## Finding the biaxial strain in the (001) plane that gives BaAsF (Cmcm) a chosen strain normal to the plane

At which biaxial strain in the (001) plane does the strain normal to the plane of BaAsF (Cmcm) come to 1.0 %, within 0.1 %? Calculations with PET-MAD-S 1.6 in UPET give the answer. Results can be looked up for the settings -2, -1, +1 and +2 %, but not for any intermediate setting.

A first calculation at +2 % yields -1.4 %. We know that a crystal that is stretched in a plane usually gets thinner across it. With the value too low, the next run uses +1 % and gives -0.6 %. A linear estimate from the last two runs puts the target near -1.0 %. We use the closest available setting, -1 %, and get 0.5 %. From a linear estimate based on the last two runs, the target should lie at about -1.9 %. Running at -2 %, the closest available setting, gives 1.1 %. This meets the target within the tolerance. In total the search took four runs.